### A wanted Debye temperature among crystals that contain calcium: search notes

Aim: find which of 14 crystals that contain calcium reaches a Debye temperature of 228.6 K, give or take 10.0 K. Method PBEsol, program unnamed, one crystal at a time.

Earlier calculations give the following mean nearest-neighbour distance for the candidates:

```
candidate              mean nearest-neighbour distance (Å)
CaAu2Sn2 (C2/m)                                      2.825
Ca2MgO3 (P-3m1)                                      2.277
Ca2In2O5 (C2/c)                                      2.146
Ca2Ni2O5 (P4/mmm)                                    1.993
CaPd5 (P6/mmm)                                       2.709
Ca3SiSe (Imma)                                       2.824
CaPd (CsCl type)                                     3.004
CaCd2 (P6_3/mmc)                                     3.064
Ca6Ge2SO (C2/m)                                      2.523
Ca5MgSe6 (Cm)                                        2.710
Ca4Sb2O (I4/mmm)                                     2.655
CaCuBi (half-Heusler)                                2.848
Ca2Ir2O5 (Pbam)                                      2.046
Ca2Cr2O5 (P4/mmm)                                    2.036
```

My choice follows earlier results for crystals that contain calcium, in which a larger mean nearest-neighbour distance mostly came with a lower Debye temperature.

I begin with Ca2Ni2O5 and get 469.0 K.

Too high, so next a crystal with a larger mean nearest-neighbour distance: Ca4Sb2O, at 2.655 Å. It gives 335.2 K.

The result is too high. Next is CaCuBi, with a mean nearest-neighbour distance of 2.848 Å, which is larger. It gives 249.1 K.

Since the value is too high, I pick CaPd, whose mean nearest-neighbour distance is larger at 3.004 Å. Result: 230.5 K.

This crystal meets the target of 228.6 K, and the search is over.